# A crystal with the wanted minimum direct gap among crystals of space group P-3m1

Which of the 10 crystals of space group P-3m1 has a minimum direct gap of 1.871 eV, give or take 0.060 eV? I checked one candidate at a time with r2SCAN calculations in GPAW. Relaxation of the structures was done earlier, with rev-vdW-DF2.

The table gives the mean atomic mass, known beforehand, for each candidate.

| candidate | mean atomic mass (u) |
|---|---|
| Sc2Ge2Se5 | 70.00 |
| GeSiC2 | 31.18 |
| Ge2Sb2Se5 | 87.07 |
| Sc2Ge2S5 | 43.94 |
| Lu2Ge2Te5 | 125.91 |
| BSbN2 | 40.15 |
| Sc2GeSb2S7 | 52.54 |
| Sc2GeSb2Te7 | 108.27 |
| Sc2GeSb2Se7 | 79.90 |
| Ge2Sb2S5 | 61.01 |

For crystals of space group P-3m1, previous results suggest that the mean atomic mass and the minimum direct gap mostly move in opposite directions. Candidates with a higher mean atomic mass should therefore have a smaller minimum direct gap, and I chose on that basis.

First up was Sc2GeSb2Se7, with a result of 0.576 eV. Too low, so I picked GeSiC2, whose mean atomic mass of 31.18 u is lower. Its result was 1.879 eV. Since this is within the tolerance, this crystal is the answer, found after two runs.